### Selecting from sheets that contain zirconium by band gap

Sought is the one among 10 sheets that contain zirconium whose band gap equals 0.35 eV within 0.03 eV. Each candidate is calculated in turn with PBE+D3(BJ) using VASP 6.6.1.

The table below lists the mean nearest-neighbour distance of each candidate, taken from earlier calculations.

```
candidate           form  mean nearest-neighbour distance (Å)
ZrSnTe4     single layer                               2.9098
Zr2BrN2Cl       3 layers                               2.3632
ZrHf3Se8    single layer                               2.6724
ZrHfVTe6        2 layers                               2.7983
ZrTi3N4Cl4  single layer                               2.1648
LaZrBr2     single layer                               2.9165
ZrMoSe4         2 layers                               2.5794
ZrHf4Se10       2 layers                               2.6694
Zr3Se2S4        2 layers                               2.5780
Zr2TiSe3S3      2 layers                               2.5106
```

Since earlier results for sheets that contain zirconium show a smaller band gap mostly where the mean nearest-neighbour distance is larger, the candidates are chosen with this in mind.

The search begins with Zr2BrN2Cl, which gives 1.18 eV. The next candidate, ZrHfVTe6, has a larger mean nearest-neighbour distance (2.7983 Å), as the last result was too high. It gives 0.00 eV. From a linear estimate through the last two results, the target lies near a mean nearest-neighbour distance of 2.6692 Å. The closest remaining candidate is ZrHf4Se10, at 2.6694 Å, which gives 0.37 eV. That is close enough to 0.35 eV, so the search stops after three runs.